**Finding the biaxial strain in the (001) plane that gives Ti4Al4NiCu3 (Pm) a chosen in-plane stress**

Using PBE in VASP 6.6.1, we determine the biaxial strain in the (001) plane at which Ti4Al4NiCu3 (Pm) attains an in-plane stress of 3.6 GPa, to within 0.4 GPa. We compute this quantity only at -1.5, -0.75, +0.75 and +1.5 %.

The search begins at -1.5 %, which yields -4.2 GPa. The value so far is too low. Since more stretching needs more tensile stress, the next run uses -0.75 %, which gives -2.0 GPa. Drawing a straight line through the two latest results places the target at about +1.16 %. At the nearest setting, +1.5 %, we find 3.7 GPa. The result meets the tolerance, and no further runs are needed.